# Screening crystals of three elements by band gap

Which of 14 crystals of three elements has a band gap of 0.641 eV, within 0.070 eV? We calculate the band gap for one candidate at a time, with revPBE+D3(BJ) in SIESTA. The structures used here come from an earlier relaxation with PBE, a different method. Here are the candidates with their known mean atomic mass:

```
candidate  structure  mean atomic mass (u)
La2CdTe4       I-42d                   129
LiAgO         I4/mmm                    44
MgZnO2        Pmc2_1                    30
SnC3O8          P3m1                    24
La2CdS4        I-42d                    74
MgSnO3           R-3                    38
La2CdSe4       I-42d                   101
Ge3SnO8         P3m1                    39
In2SbP          P3m1                    96
Lu4Se3O3          Cm                    98
Ga2BAs3         Imm2                    63
Ga4AsP3           Cm                    56
ZnSiN2          R-3m                    30
LiAgS         I4/mmm                    49
```

In earlier results for crystals of three elements, the band gap mostly falls as the mean atomic mass rises, so a higher mean atomic mass points to a smaller band gap. This guides our choice. The first candidate is MgZnO2, with a band gap of 2.216 eV. Since the value is too high, the next candidate has a higher mean atomic mass: Lu4Se3O3 with 98 u, giving 1.776 eV. That is too high, so the next crystal should have a higher mean atomic mass: La2CdTe4, with 129 u. It gives 0.580 eV. This is the crystal we were looking for.